For Mg3FeSi2O8 (Pmc2_1), we searched for the biaxial strain in the (001) plane yielding a mean nearest-neighbour distance of 1.767 Å within 0.001 Å, with each run calculated at the PBEsol level in VASP 6.6.1. Runs can be carried out only at -1, 0, +1 and +2 %, with no intermediate settings.

The search starts at -1 % with a result of 1.756 Å.

So far the value is too low. It is known that stretching a crystal usually moves its atoms apart, and the search therefore continues with 0 %, for which we obtain 1.762 Å.

The linear estimate based on the last two runs is about +0.8 %, and the closest setting that can be used, +1 %, gives 1.766 Å.

This agrees with the target of 1.767 Å within the tolerance, and the search therefore ends here.

For completeness, every run discussed in this section is collected in the following table in chronological order.

| strain (%) | mean nearest-neighbour distance (Å) |
|---|---|
| -1 | 1.756 |
| 0 | 1.762 |
| 1 | 1.766 |